Calculations with PBE in VASP serve to find the biaxial strain in the (001) plane that brings the strain normal to the plane of WMoO6 (P4mm) to −2.106 %, to within 0.300 %. Calculations are available only at -2, -1, +1 and +2 %, so the answer must be chosen from these settings.

At −1 %, the starting point, the result is 1.532 %. It is known that a crystal that is stretched in a plane usually gets thinner across it. The present value is too high, so the search moves to +1 % and obtains −1.117 %. From a linear estimate based on the last two runs, the target should lie near +1.7 %. The run at +2 %, the nearest available setting, gives −2.006 %. The result is within the tolerance, which ends the search after three runs.